Using GFN1-xTB in tblite 0.8.0, we will search for the share of Al replaced by In at which the density of Al2AsP (Cm) comes to 4.1 g/cm³, allowing a deviation of 0.2 g/cm³. You cannot pick any value you like here. Runs are possible at 0, 16.7, 50 and 100 %, and at no other settings.

The first calculation, at 0 %, gives 3.1 g/cm³.

At this point the search has one direction open: the first run used an end setting and its value was too low. So 16.7 % is next, and it gives 3.5 g/cm³.

Using a straight line through the two latest results, the estimate is about 42 %. The closest setting we can use is 50 %, and it yields 4.4 g/cm³.

No setting gives a result within the tolerance. The two neighbours 16.7 % and 50 % have results on either side of the target of 4.1 g/cm³, and 50 % is the closer of them with 4.4 g/cm³. A straight line between the two results would meet the target at about 39 %.